Calculations with PBE in Quantum ESPRESSO are used to determine the biaxial strain in the (110) plane at which the electronic permittivity of AlN (zinc blende) equals 4.627, within a tolerance of 0.006. The setup permits calculations at -1.6, -0.8, 0, +0.8 and +1.6 %, and no other values can be chosen.

The run at 0 % serves as a starting point and gives 4.583. The result falls short of the target. With only one run, the direction is not yet known, so +0.8 % is tried next, giving 4.610. A linear estimate from the last two runs places the target near +1.30 %. We therefore run at +1.6 %, the closest setting available, and obtain 4.640. No available setting meets the tolerance. The target of 4.627 falls between the results for the neighbouring settings +0.8 % and +1.6 %, and the closest result is that of +1.6 %, namely 4.640. Linear interpolation between the two places the target at about +1.25 %.